### Steering the volume per atom of BaSnO3 (cubic perovskite) with the strain along [110] under uniaxial stress

The volume per atom of BaSnO3 (cubic perovskite) should come to 14.15 Å³, within 0.01 Å³. The question is which strain along [110] under uniaxial stress achieves this, and rigid-ion Morse calculations in LAMMPS settle it. Runs were possible at a fixed set of values, namely -1.5, -0.75, 0, +0.75 and +1.5 %.

The search begins at 0 %, which gives 14.04 Å³. A known effect guides the next step: stretching a crystal usually gives it more volume. The value so far is too low. So the search moves to +1.5 %. That run gives 14.15 Å³. The value falls within the tolerance. With two runs, the search is complete.